Target: a work function of 4.1 eV, within 0.1 eV, among 14 films that contain sodium. Each candidate is calculated separately with PBEsol in GPAW 26.7.0.

Earlier calculations give the mean nearest-neighbour distance of every candidate, listed below.

| candidate | crystal structure | film | mean nearest-neighbour distance (Å) |
|---|---|---|---|
| Na3Ag2Bi5(110) | – | 12 Å, Ag at the surface | 3.117 |
| NaO2(010) | – | 8 Å, O at the surface | 1.658 |
| NaBi(110) | P4/mmm | 4.8 Å | 3.197 |
| NaCrSe2(11-20) | R-3m | 3.7 Å | 2.519 |
| NaGa3In(100) | – | 8 Å, In at the surface | 2.715 |
| NaGa4(100) | I4/mmm | 4.2 Å | 2.667 |
| Na3C2O4(010) | – | 8 Å, C at the surface | 1.579 |
| Na3In(100) | I4/mmm | 4.8 Å | 3.252 |
| Na3N2O4(010) | – | 8 Å, N at the surface | 1.607 |
| Na3Bi(110) | Fm-3m | 8.1 Å | 3.161 |
| Na2Li3In4(0001) | – | 9 Å, Na at the surface | 2.894 |
| NaAlSi(100) | P4/nmm | 6.2 Å | 2.706 |
| NaYBi(100) | I4/mmm | 9.6 Å | 3.132 |
| NaHfGa8(010) | C2/m | 4.5 Å | 2.750 |

Guide for the choice: in earlier results for films that contain sodium, those with a larger mean nearest-neighbour distance mostly have a smaller work function.

Starting with Na3Bi(110), the calculated work function is 3.6 eV. Too low. Going to a smaller mean nearest-neighbour distance, I picked NaGa3In(100) (2.715 Å), which gives 3.9 eV. A straight line through the last two results puts the target at a mean nearest-neighbour distance of about 2.418 Å. Among the remaining candidates, NaCrSe2(11-20) comes nearest, at 2.519 Å. It gives 4.0 eV. So this crystal is the one, and no further candidates need checking.